# MoO3 (Pnma): minimum direct gap against biaxial strain in the (010) plane

For MoO3 (Pnma), the minimum direct gap depends on the biaxial strain in the (010) plane. Using rev-vdW-DF2 in VASP, we search for the biaxial strain in the (010) plane that gives 2.92 eV, within 0.02 eV. Consider only 0, +0.8, +1.6 and +2.4 %, since runs at any other setting are not possible here.

The run at 0 % returns 2.63 eV. The first value is too low, and it was obtained at an end of the range. Only one direction is left. Setting +1.6 % gives 2.87 eV. The last step went the right way but not far enough. The next run is at +2.4 %, further on, and gives 2.95 eV. The target 2.92 eV is bracketed by the adjacent settings +1.6 % and +2.4 %, but no setting gives a result within the tolerance. Of the two, +2.4 % is closer, at 2.95 eV. A linear estimate places the target at about +2.10 %.